Target: a volume per atom of 33.05 Å³ for TlSe (P6_3/mmc), within 0.03 Å³. Setting varied: biaxial strain in the (0001) plane. Each run is calculated with r2SCAN in VASP. Only the settings -0.5, 0, +0.5 and +1 % are supported for runs.

A first calculation at 0 % gives 33.27 Å³.

The current value is too high. Since stretching a crystal usually gives it more volume, the next run uses -0.5 %, which gives 33.03 Å³.

This value is close enough to the target, and the search stops here.

Between the runs, interpolation gives about -0.458 % for exactly 33.05 Å³.